For Mn5FeSn2 (Amm2), the question is which biaxial strain in the (010) plane brings the net spin moment per atom to 1.256 μB within 0.006 μB. Calculations with rev-vdW-DF2 in VASP were used to find out. Prior to the calculations reported here, each structure was relaxed with PBE. It should be said that runs could only be carried out at -2.4, -1.2, 0, +1.2 and +2.4 %, and no intermediate settings were considered.

The search began with a run at +2.4 %, giving 1.343 μB. The first run used the setting at one end of the available range, and the value it gave was too high. This meant that only the settings on one side of it were left to try, so the next run used 0 %, which gave 1.283 μB. A straight line through the last two runs reaches the target at about -1.1 %. The nearest available setting is -1.2 %, which gives 1.253 μB. This is close enough to 1.256 μB to meet the tolerance, and so the search ended.